Using LDA in Elk 10.4.9, I calculate the band gap of 10 crystals that contain sulfur one at a time until one reaches 1.74 eV within 0.07 eV. Before these calculations, I relaxed the crystal structures with PBEsol.

Below, each candidate is listed with its mean atomic mass, which I already have.

```
candidate        mean atomic mass (u)
HfS (WC type)                   105.3
AgBiS2 (R-3m)                    95.2
Ca3SeS2 (P-6m2)                  43.9
Sn4SeS3 (Pm-3m)                  81.2
TaCu3S4 (P-43m)                  62.5
PbS (rock salt)                 119.6
ZrS (rock salt)                  61.6
Cd4Te2SeS (Pm)                  102.0
CdZnS2 (P3m1)                    60.5
CdHgSeS (P3m1)                  106.0
```

Earlier results for crystals that contain sulfur show that those with a higher mean atomic mass mostly have a smaller value of band gap. I use this to choose the next candidate.

My first run is for HfS, and the result is 0.00 eV. Since this falls short, the next candidate should have a lower mean atomic mass. I choose Ca3SeS2, at 43.9 u, and get 1.69 eV. The result lies within the tolerance, so this crystal is the one sought.